At which thickness of a film with (111) faces does the mean nearest-neighbour distance of Al2Pt (antifluorite) reach 2.5206 Å, within 0.0010 Å? I answer this question with PBEsol calculations in VASP. I can only run the calculation at the following settings: 6.8, 10.2, 13.6 and 17 Å.

A run at 10.2 Å comes first, and it yields 2.5164 Å. Since the result lies below the target and one run says nothing about the direction, I add a run at 17 Å, which gives 2.5259 Å. The runs at 10.2 Å and 17 Å bracket the target. A run at 13.6 Å, in between, gives 2.5200 Å. That is close enough to the target of 2.5206 Å, and I stop after three runs.